Li2O (antifluorite): setting the lattice parameter a by way of the share of Li replaced by Na

Here the task is to find which share of Li replaced by Na gives Li2O (antifluorite) a lattice parameter a of 5.187 Å, within 0.050 Å, and PBEsol calculations in VASP do the work. Keep in mind, though, that runs are possible at 0, 37.5, 50, 75 and 100 % and nowhere in between.

Beginning at 0 %, the result is 4.586 Å. An extreme setting was tried first, and its value is too low. The search therefore moves to the remaining side, starting with 37.5 %, which yields 5.019 Å.

A straight line through the last two runs reaches the target at about 52 %. The nearest setting we can use is 50 %, and it gives 5.156 Å. That is within the tolerance of the target, so the search stops here.